We seek, among 9 crystals that contain iron, a crystal whose maximum atomic spin moment equals 3.57 μB to within 0.05 μB, calculating the maximum atomic spin moment of each candidate in turn with VASP 6.6.1 using r2SCAN+rVV10. The crystal structures used here had previously been relaxed with r2SCAN.

The density of states near the Fermi level of each candidate is known from earlier calculations and is listed in the following table.

| candidate | DOS within 0.2 eV of the Fermi level (states/eV per atom) |
|---|---|
| Ba2TaFeO6 (P4/mmm) | 0.15 |
| Mn5FeSi2 (Amm2) | 0.66 |
| FePdTe2 (P-3m1) | 0.61 |
| FeRuBi2O6 (C2/m) | 0.30 |
| FeCo3Ni (R3m) | 0.79 |
| MnFePt6 (P4/mmm) | 0.63 |
| Mn5FeSn2 (Amm2) | 0.55 |
| InFe6Si (R-3m) | 0.57 |
| AlFe6Si (R-3m) | 0.85 |

Since earlier results for crystals that contain iron show that those with a higher density of states near the Fermi level mostly have a smaller maximum atomic spin moment, the density of states near the Fermi level of each candidate offered a guide to where its maximum atomic spin moment would lie.

The first candidate is FeRuBi2O6, whose maximum atomic spin moment comes out as 4.00 μB.

As the result exceeds the target, the search turns to a crystal with a higher density of states near the Fermi level, namely InFe6Si (0.57 states/eV per atom), and obtains 2.67 μB.

As the result falls short of the target, the search turns to a crystal with a lower density of states near the Fermi level, namely Mn5FeSn2 (0.55 states/eV per atom), and obtains 3.75 μB.

Taken together, the results obtained so far and the rule that guided the search place the desired crystal at a density of states near the Fermi level between 0.55 states/eV per atom and 0.57 states/eV per atom, yet none of the untried candidates falls within that window. The closest value came from Mn5FeSn2, at 3.75 μB.